Which biaxial strain in the (001) plane gives GaInTeSe (Fmmm) the wanted volume per atom

The question was at which biaxial strain in the (001) plane the volume per atom of GaInTeSe (Fmmm) reached 28.73 Å³, within 0.04 Å³. We answered it with r2SCAN calculations in VASP. The answer had to come from runs at 0, +0.75, +1.5 and +2.25 %. Those were the only settings allowed.

The first run was at +0.75 %. It gave 29.05 Å³.

Stretching a crystal usually gives it more volume. The value so far was too high, so this fixed the side to search. We ran 0 % and obtained 28.76 Å³.

This was within the tolerance. The search stopped.